### Finding the biaxial strain in the (100) plane that gives Co5Ru (C2/m) a chosen maximum atomic spin moment

For Co5Ru (C2/m), the task is to locate the biaxial strain in the (100) plane that gives a maximum atomic spin moment of 1.497 μB, with a tolerance of 0.008 μB. The runs are done with PBEsol in SIESTA 5.4.2. Runs exist for -3, -2, -1 and 0 % and for no other settings, so the question has to be answered on this grid.

A first calculation at 0 % yields 1.611 μB. Since the first run, made at the end of the range, gave a value that was too high, every setting that could lower it lies on the same side. We take −2 % next and find 1.501 μB. Since this lies within the tolerance, no further runs are needed. In total the search took two runs.